I look for a static permittivity of 55, within 1, among 10 crystals of space group P2. The calculations are done with r2SCAN in the unnamed plane-wave code, one crystal at a time. I start from the minimum direct gap of the candidates, which is known from earlier calculations:

```
candidate  minimum direct gap (eV)
SiGeO4                         5.2
HfSiO4                         5.3
TaNbGa2O8                      3.9
LuTa2InO8                      4.3
TaNbIn2O8                      4.1
Hf3SnO8                        4.5
SnSiO4                         2.9
ZrSiO4                         5.3
TaNbBi2O8                      2.7
Sc2TaNbO8                      4.2
```

Within crystals of space group P2, earlier results point to a trend: the minimum direct gap and the static permittivity mostly move in opposite directions. I choose the next candidate with this in mind.

For TaNbIn2O8, the first candidate, I find 18.

The result is too low. The next candidate should have a smaller minimum direct gap, so I take TaNbBi2O8, with 2.7 eV, and obtain 55.

This is close enough to the target of 55, so I stop here with this crystal after two runs.